r2SCAN calculations in VASP, done one candidate at a time, are used to find which of 11 crystals of space group R3m has a mean nearest-neighbour distance within 0.030 Å of 1.820 Å.

Each candidate is listed with its mean atomic mass, which is known beforehand.

```json
[
  {"candidate": "ZnIn4P4S", "mean atomic mass (u)": 68.1},
  {"candidate": "TiWC", "mean atomic mass (u)": 81.2},
  {"candidate": "InAgSe2", "mean atomic mass (u)": 95.2},
  {"candidate": "GaInS2", "mean atomic mass (u)": 62.2},
  {"candidate": "Si6GeSnC6", "mean atomic mass (u)": 30.9},
  {"candidate": "AlTlSeS", "mean atomic mass (u)": 85.6},
  {"candidate": "ZrNbSiC", "mean atomic mass (u)": 56.1},
  {"candidate": "Cs4PbTeC", "mean atomic mass (u)": 125.5},
  {"candidate": "CdSiN2", "mean atomic mass (u)": 42.1},
  {"candidate": "ZrSi3Ge3C", "mean atomic mass (u)": 50.7},
  {"candidate": "SiSn3", "mean atomic mass (u)": 96.1}
]
```

Earlier results for crystals of space group R3m show that those with a higher mean atomic mass mostly have a larger mean nearest-neighbour distance, and we use this to guide the choice.

The search begins with AlTlSeS, for which the mean nearest-neighbour distance is 2.689 Å. The value is too high. CdSiN2, whose mean atomic mass is lower at 42.1 u, comes next and gives 1.830 Å. This matches the target of 1.820 Å within the tolerance, so this crystal is the one we were looking for, found after two runs.